### Selecting one of the crystals that contain zirconium by its mean nearest-neighbour distance

The question is which of 11 crystals that contain zirconium has a mean nearest-neighbour distance of 2.9882 Å, within 0.0300 Å. The mean nearest-neighbour distance was calculated for one candidate at a time, with MACE-MPA-0 in MACE. For guidance, the table gives the known mean atomic mass of every candidate.

```
candidate	structure	mean atomic mass (u)
Sr3ZrHf2O9	Cmmm	57
BaZrNbPbO6	I4/mmm	62
Zr2Au	I4/mmm	126
Ba2CeZrO6	P4/mmm	60
ZrTa2CN2	Pm	82
ZrTiGe2O8	I-4m2	34
ZrTiO4	F-43m	34
ZrTiMoN3	Pm	46
ZrSiO4	Ima2	31
Zr3MoSi4	Pm	60
Zr2NbC3	P-3m1	52
```

Among crystals that contain zirconium, a higher mean atomic mass has generally gone together with a larger mean nearest-neighbour distance in earlier results. The selection here is guided accordingly.

For the first candidate, Zr3MoSi4, the mean nearest-neighbour distance comes out as 2.5559 Å. Since the result is below the target, I chose a crystal with a higher mean atomic mass, namely ZrTa2CN2 (82 u), which gave 2.1008 Å. For ZrTa2CN2, the outcome departed from the target instead of approaching it, indicating that the mean atomic mass is only a rough guide. Since the result is below the target, I chose a crystal with a higher mean atomic mass, namely Zr2Au (126 u), which gave 2.9860 Å. With this result, the crystal sought has been found, after three runs.